Finding the biaxial strain in the (010) plane that gives VWSi2 (Pmm2) a target mean nearest-neighbour distance

For VWSi2 (Pmm2), the goal is a mean nearest-neighbour distance of 2.5067 Å within 0.0009 Å, and PBE calculations in VASP are used to find the biaxial strain in the (010) plane that achieves it. Only the settings 0, +1.2, +2.4 and +3.6 % were available for the calculations, and any answer must be drawn from them.

A first calculation at +1.2 % gives 2.5084 Å. The result lies above the target, and with only one run the direction is unknown, so a second run follows at 0 %, giving 2.5132 Å. The last step went the wrong way, so the next run is at +2.4 %, on the other side. It gives 2.5040 Å. Neither +1.2 % nor +2.4 % meets the target within the tolerance, even though these neighbouring settings give results on either side of 2.5067 Å. The smaller deviation belongs to +1.2 %, which gives 2.5084 Å, while a straight line between the two results reaches the target near +1.7 %.